The question is which of 15 films with (11-20) faces has an electron affinity of 2.95 eV, within 0.09 eV. The electron affinity was calculated for one candidate at a time, with PBE in SIESTA 5.4.2. For each candidate, the band gap from earlier calculations is as follows.

| candidate | crystal structure | film | band gap (eV) |
|---|---|---|---|
| CaMg2Bi2(11-20) | P-3m1 | 7.1 Å | 0.443 |
| RbKH2(11-20) | R-3m | 6.2 Å | 2.140 |
| Mg4CdS5(11-20) | R3m | 4.1 Å | 3.364 |
| ZnSiN2(11-20) | P3m1 | 4.6 Å | 1.195 |
| AlInSbN(11-20) | P3m1 | 3.9 Å | 1.479 |
| CdPb3S4(11-20) | R-3m | 8.3 Å | 1.640 |
| TiSiC2(11-20) | P3m1 | 8.0 Å | 0.753 |
| GaBAs2(11-20) | P3m1 | 9.3 Å | 0.837 |
| ZnHg2SeS2(11-20) | P3m1 | 4.2 Å | 1.978 |
| Al3GaSb2P2(11-20) | R3m | 4.2 Å | 1.777 |
| Al5As2P3(11-20) | R3m | 4.0 Å | 2.188 |
| NiAs2O6(11-20) | P-31m | 9.7 Å | 0.796 |
| SnPbSeS(11-20) | R3m | 6.4 Å | 0.526 |
| MgBe3O4(11-20) | P3m1 | 4.3 Å | 3.895 |
| GaInSbAs(11-20) | P3m1 | 6.6 Å | 0.492 |

Earlier results for films with (11-20) faces show that those with a larger band gap mostly have a smaller electron affinity, and this is used to guide the choice of candidates.

The calculation for Al3GaSb2P2(11-20), the first candidate, gives 3.49 eV. The value is too high. Moving to a larger band gap, the next candidate was Al5As2P3(11-20), with 2.188 eV, and it gave 3.52 eV. The result for Al5As2P3(11-20) moved away from the target, against the rule of thumb, so the band gap is evidently not all that counts. Since the result is above the target, I chose a crystal with a larger band gap, namely Mg4CdS5(11-20) (3.364 eV), which gave 3.01 eV. This crystal is accordingly the one that was being looked for, and no further candidates need to be examined.